### HfRe2 (P6_3/mmc): adjusting biaxial strain in the (0001) plane to reach a required maximum zone-centre phonon frequency without LO shift

We seek the biaxial strain in the (0001) plane for which the calculated maximum zone-centre phonon frequency without LO shift of HfRe2 (P6_3/mmc) equals 240.7 cm⁻¹ within 1.0 cm⁻¹. All runs use PBEsol in the unnamed code. For this question, the available settings are -0.75, 0, +0.75 and +1.5 % only.

Starting at 0 %, the calculation gives 255.0 cm⁻¹. The value is too high. To learn which way it moves, a second run is made at +0.75 %, and the result is 248.1 cm⁻¹. The last two results, joined by a straight line, meet the target at about +1.55 %. At +1.5 %, the available setting closest to this, the result is 240.8 cm⁻¹. The target is reached within the tolerance after three runs, and the search ends here.